The question is this. At which biaxial strain in the (0001) plane does the minimum direct gap of AlInAsP (P3m1) reach 1.144 eV, within 0.008 eV? We answer it with calculations using PBEsol in VASP. Runs can only be made at -0.75, 0, +0.75 and +1.5 %.

The first run, at 0 %, gives 1.166 eV. That is too high. One run does not show which way to go, so a second run follows at -0.75 %. It gives 1.188 eV. A linear estimate from the last two runs puts the target at about +0.75 %. The closest setting we can use is +0.75 %, and it gives 1.128 eV. No setting gives a result within the tolerance. The target, 1.144 eV, lies between the results for the neighbours 0 % and +0.75 %. The closer of these is +0.75 %, at 1.128 eV. If we interpolate linearly, the target would be reached at about +0.43 %.